Pressure needed for a given band gap in Al6GaN7 (R3m)

Question: at which pressure does the band gap of Al6GaN7 (R3m) reach 3.33 eV, within 0.01 eV? Calculations with r2SCAN in VASP answer it. Structures had been relaxed with PBEsol before these calculations. The accessible settings are limited to 0, 5, 10 and 20 GPa.

A first run at 0 GPa yields 3.42 eV. An extreme setting was tried first, and its value is too high. The search therefore moves to the remaining side, starting with 10 GPa, which yields 3.37 eV. A straight line through the last two runs reaches the target at about 18.0 GPa. The nearest available setting is 20 GPa, which gives 3.33 eV. The target is met at 20 GPa (3.33 eV) after three runs.